The aim is to find the biaxial strain in the (001) plane at which NdPd2Si2 (I4/mmm) has a volume per atom of 17.52 Å³, within 0.02 Å³. The runs were made with PBEsol in VASP. Runs are possible at 0, +0.8, +1.6 and +2.4 %, and not at any setting in between.

Starting at 0 %, the calculation gives 17.19 Å³.

It is known that stretching a crystal usually gives it more volume. As the value obtained so far is too low, the search moves to +1.6 %, and the result there is 17.46 Å³.

That step was in the right direction but too small, and the next run is at +2.4 %. It yields 17.51 Å³.

This is close enough to the target to fall within the tolerance, and the search finishes with three runs.